### NaCNO (R3m): finding the pressure that gives a chosen minimum direct gap

At what pressure does the minimum direct gap of NaCNO (R3m) reach 8.013 eV, within 0.009 eV? Calculations with G0W0@PBE in VASP 6.6.1 answer this question. A separate relaxation with r2SCAN supplied the crystal structures. The available runs are limited to 0, 2, 4 and 8 GPa.

The first run, at 0 GPa, gives 7.903 eV.

With the first run at the edge of the range and its value too low, one side of the range is closed. The next run is at 4 GPa. Its value is 8.019 eV.

The target is reached at 4 GPa, where the value is 8.019 eV. This took two runs.